Among 15 crystals of space group P-3m1, we seek one whose maximum zone-centre phonon frequency without LO shift is 232.55 cm⁻¹, within 20.00 cm⁻¹. Calculations with PET-OMAD-S in UPET 0.3.1 check the candidates one at a time.

Earlier calculations supply one number per candidate: its bulk modulus. The table gives these numbers.

```
candidate  bulk modulus (GPa)
ScInN2                  186.9
CaPb2Bi2                 33.7
Cu5PdSn6                 88.4
Ru3Si2                  218.2
Ca2MgS3                  63.9
HfTiTaN3                276.7
CdPb2Te3                 43.2
ScAlInN3                201.2
Ta2NbC3                 295.7
ZrNb2MoN4               292.1
Sc2GaN3                 206.5
CuPdSb2                  96.5
Sc2InN3                 196.8
Al2GaN3                 265.5
Zr4Al2CN                124.0
```

Among crystals of space group P-3m1, a higher bulk modulus mostly goes with a higher maximum zone-centre phonon frequency without LO shift, according to earlier results. The search uses this to pick the next candidate.

The search begins with Sc2InN3. The calculation gives 617.38 cm⁻¹. That is too high. So the next crystal should have a lower bulk modulus. We pick CdPb2Te3, with 43.2 GPa. It gives 115.10 cm⁻¹. A linear estimate points to a bulk modulus near 79.1 GPa. The nearest remaining candidate is Cu5PdSn6, with 88.4 GPa. Its result is 231.73 cm⁻¹. This crystal is the one that was sought, and the search stops.